Tuning the transverse strain of Ga4SbAs2P (Amm2) through the strain along [010] under uniaxial stress

To find the strain along [010] under uniaxial stress at which Ga4SbAs2P (Amm2) attains a transverse strain of -0.25 %, within 0.05 %, we performed a series of PET-MAD-S 1.6 calculations with UPET 0.3.1. Since runs are possible only at -2, -1, +1 and +2 %, the answer is restricted to these values.

Starting at +2 %, we obtain -0.48 %. It is known that a crystal that is stretched in one direction usually shrinks across it. As the current result was too low, this pointed to +1 % as the next setting, and the run there gave -0.25 %. The result is thus within the tolerance, and the search concluded after two runs in total.